# Searching among crystals of three elements for a given Young's modulus

One at a time, 13 crystals of three elements are calculated with PET-MAD-S 1.6 in UPET until one has a Young's modulus of 218.6 GPa, within 10.0 GPa. Earlier calculations give the mean nearest-neighbour distance of each candidate:

| candidate | mean nearest-neighbour distance (Å) |
|---|---|
| TaSi4C5 (R3m) | 1.91 |
| Mg10Al3In (Cm) | 2.87 |
| AlRu2W (Heusler) | 2.64 |
| Nb6AlGa (P-4m2) | 2.66 |
| Sc4InN5 (C2/m) | 2.23 |
| Mg4SiGe (P4/nmm) | 2.75 |
| HfTaSi (Pnma) | 2.64 |
| Zr4VC5 (R-3m) | 2.29 |
| TiCu4Ir (F-43m) | 2.50 |
| Ti3SiB2 (P6_3/mmc) | 2.30 |
| Ta3NbC4 (I4/mmm) | 2.22 |
| SiGe4Sn3 (P-43m) | 2.52 |
| InPd2Sb (P-6m2) | 2.74 |

In earlier results for crystals of three elements, mean nearest-neighbour distance and Young's modulus mostly move in opposite directions, a larger mean nearest-neighbour distance coming with lower values of Young's modulus. The next candidate is chosen accordingly. The first candidate is Nb6AlGa, with a Young's modulus of 138.8 GPa. That is too low, so a crystal with a smaller mean nearest-neighbour distance comes next: TiCu4Ir, with 2.50 Å. It gives 227.9 GPa. Being close enough to 218.6 GPa, this crystal ends the search.